## Search for a wanted electron affinity among films with (100) faces that contain oxygen

Out of 13 films with (100) faces that contain oxygen, one with an electron affinity of 4.85 eV is wanted, within 0.20 eV. The electron affinity of each candidate is calculated separately, with PBE in CP2K.

The table below lists the band gap of every candidate, taken from earlier calculations.

| candidate | crystal structure | film | band gap (eV) |
|---|---|---|---|
| Sr2ZrHfO6(100) | I4/m | 5.8 Å | 3.693 |
| Zn3SO2(100) | Imm2 | 3.5 Å | 2.530 |
| SrCaTi2O6(100) | – | 8 Å, O at the surface | 2.398 |
| LaAlO3(100) | I4/mcm | 5.4 Å | 3.656 |
| LiNiO2(100) | C2/m | 4.8 Å | 0.294 |
| Zr3Se2O4(100) | – | 8 Å, Se at the surface | 1.865 |
| TaNbO5(100) | Pmn2_1 | 9.6 Å | 2.166 |
| SnO2(100) | rutile | 9.7 Å | 1.087 |
| NbSi2BiO8(100) | I-4m2 | 10.3 Å | 1.804 |
| SiGeO4(100) | P-42_1m | 4.4 Å | 3.732 |
| Mg2Zn3O5(100) | C2/m | 10.2 Å | 1.189 |
| Sr3Ca3Ti6Se4O14(100) | – | 8 Å, Se at the surface | 0.891 |
| SiO2(100) | P4_12_12 | 7.5 Å | 6.172 |

Among films with (100) faces that contain oxygen, a larger band gap has mostly gone together with a smaller electron affinity in earlier results, and the search uses this to choose the next candidate. The first candidate is LiNiO2(100), and its electron affinity comes out at 6.37 eV. Since the value is too high, the next choice is NbSi2BiO8(100), with a larger band gap of 1.804 eV. The result is 4.98 eV. This is the crystal the search was looking for.